### Finding the share of Sn replaced by Ge that gives SnO2 (I4_1/amd) a chosen mean nearest-neighbour distance

For SnO2 (I4_1/amd), the task is to locate the share of Sn replaced by Ge that gives a mean nearest-neighbour distance of 1.926 Å, with a tolerance of 0.006 Å. The runs are done with PBEsol in VASP 6.6.1. The calculations can only be run at the following settings: 0, 25, 50, 75 and 100 %.

At 100 %, the starting point, the result is 1.878 Å.

Since the first run, made at the end of the range, gave a value that was too low, every setting that could raise it lies on the same side. We take 75 % next and find 1.911 Å.

We continue in the same direction to 50 %, since the last step did not go far enough, and obtain 1.925 Å.

This is within the tolerance of the target, so the search ends here.